The aim of this search is to find which of 17 crystals that contain caesium has a minimum direct gap of 4.4 eV, within 0.2 eV. The minimum direct gap is calculated for one candidate at a time with HSE06@PBE in GPAW. Before the present calculations, PBEsol had been used to relax the crystal structures.

The search can draw on the mean atomic mass, which is known for each candidate and listed below.

```json
[
  {"candidate": "CsRbSnI3Br3", "structure": "C2", "mean atomic mass (u)": 106.39},
  {"candidate": "CsSbP2O8", "structure": "P-3", "mean atomic mass (u)": 37.05},
  {"candidate": "Cs2Pb2IBr5", "structure": "Cmmm", "mean atomic mass (u)": 120.66},
  {"candidate": "Cs2MgS2O6", "structure": "R-3m", "mean atomic mass (u)": 40.93},
  {"candidate": "CsKBr2", "structure": "P-3m1", "mean atomic mass (u)": 82.95},
  {"candidate": "Cs2O", "structure": "R-3m", "mean atomic mass (u)": 93.94},
  {"candidate": "CsCdCl3", "structure": "cubic perovskite", "mean atomic mass (u)": 70.33},
  {"candidate": "CsCdI2Br", "structure": "Pmmm", "mean atomic mass (u)": 115.80},
  {"candidate": "CsNaGeF6", "structure": "F-43m", "mean atomic mass (u)": 38.06},
  {"candidate": "Cs2HgTe2", "structure": "Pbam", "mean atomic mass (u)": 144.32},
  {"candidate": "CsSrBr3", "structure": "cubic perovskite", "mean atomic mass (u)": 92.05},
  {"candidate": "CsAlSe2", "structure": "Fd-3m", "mean atomic mass (u)": 79.46},
  {"candidate": "Cs2HfS3", "structure": "P2_1/m", "mean atomic mass (u)": 90.08},
  {"candidate": "Cs2PbO3", "structure": "Cmcm", "mean atomic mass (u)": 86.84},
  {"candidate": "CsKSn2I6", "structure": "P4/mmm", "mean atomic mass (u)": 117.08},
  {"candidate": "Cs3TaNb2O9", "structure": "P4mm", "mean atomic mass (u)": 60.63},
  {"candidate": "Cs2Zr2Au2PN3", "structure": "Fmm2", "mean atomic mass (u)": 91.52}
]
```

Within crystals that contain caesium, earlier results suggest that the minimum direct gap is mostly smaller where the mean atomic mass is higher. The candidates are chosen with this in mind.

The search started from CsAlSe2, for which the calculated minimum direct gap is 1.5 eV. As the value is too low, the search moved to a lower mean atomic mass, taking CsSbP2O8 (37.05 u). The outcome was 5.2 eV. Joining the last two results by a straight line gives a mean atomic mass of about 46.22 u for the target. Among those left, Cs2MgS2O6 (40.93 u) is nearest, and its result was 6.3 eV. The outcome for Cs2MgS2O6 departs from the rule of thumb, as it moved away from the target. This shows that mean atomic mass alone does not decide the matter. The search goes on. As the value is too high, the search moved to a higher mean atomic mass, taking CsCdCl3 (70.33 u). The outcome was 3.7 eV. A linear estimate from the last two results suggests a mean atomic mass of roughly 62.41 u. The closest remaining candidate is Cs3TaNb2O9, with 60.63 u, whose calculation yielded 4.3 eV. The result matches the target of 4.4 eV, so this is the crystal that was looked for.